Crystals that contain gallium with a chosen Fermi velocity

The task is to find, among 11 crystals that contain gallium, one with a Fermi velocity of 2.03 ×10⁵ m/s, within 0.20 ×10⁵ m/s. Candidates are calculated one by one with PBE+D3(BJ) in Quantum ESPRESSO 7.5. Each candidate has a known mean nearest-neighbour distance from earlier work. The values are these:

```
candidate        mean nearest-neighbour distance (Å)
GaAuO2 (P4mm)                                 2.0651
GaAgSeS (R3m)                                 2.4536
GaHgO2 (P4mm)                                 2.0667
GaInO2 (P4mm)                                 2.0550
GaAgO2 (P4/mmm)                               2.0764
GaSbAs2 (P3m1)                                2.5381
GaAuSeS (Cm)                                  2.4142
GaAuTeSe (R3m)                                2.5386
CaGa2 (P6/mmm)                                2.7395
AlGa (R-3m)                                   2.8355
NaGaTeSe (R3m)                                2.7481
```

Earlier results for crystals that contain gallium show a trend. Those with a larger mean nearest-neighbour distance mostly have a higher Fermi velocity. This guides the choice.

The first candidate is GaAgSeS. Its Fermi velocity comes out at 3.55 ×10⁵ m/s. Too high. Next comes a crystal with a smaller mean nearest-neighbour distance, GaAuSeS (2.4142 Å). Result: 2.94 ×10⁵ m/s. Since the result is too high, the next candidate has a smaller mean nearest-neighbour distance. This is GaAgO2, with 2.0764 Å. Its result: 1.98 ×10⁵ m/s. GaAgO2 reaches the target with 1.98 ×10⁵ m/s.